The transverse speed of sound of K2S (antifluorite) should come to 2.23 km/s, within 0.03 km/s. Calculations in Quantum ESPRESSO 7.5 with PBEsol show at which pressure this happens. Runs are possible only at 0, 2, 4, 6 and 8 GPa.

At 6 GPa, the first result is 1.91 km/s. The value is too low. To learn which way it moves, we run at 4 GPa as well and obtain 2.09 km/s. A straight line through the last two results puts the target at roughly 2.4 GPa. At 2 GPa, the nearest setting available, the value is 2.23 km/s. The value falls within the tolerance. No further run is needed.

This table collects the runs described above and keeps their original order.

```
pressure (GPa),transverse speed of sound (km/s)
6,1.91
4,2.09
2,2.23
```